The goal is the share of Hg replaced by Mg at which CdHg3Te3S (Pmm2) has a mean nearest-neighbour distance of 2.67 Å, to within 0.01 Å. Each run uses MACE-MPA-0 in MACE. The choice of setting is limited to 0, 33.3, 66.7 and 100 %.

A first calculation at 0 % gives 2.75 Å. The result is too high, and the first run sat at the edge of the range. So only one direction is left. Running 33.3 % gives 2.71 Å. The linear estimate from the last two runs is about 67 %. We take 66.7 %, the nearest available, and obtain 2.69 Å. The step helped but fell short. Continuing to 100 % gives 2.67 Å. The target is 2.67 Å, and this result lies within the tolerance. We stop here.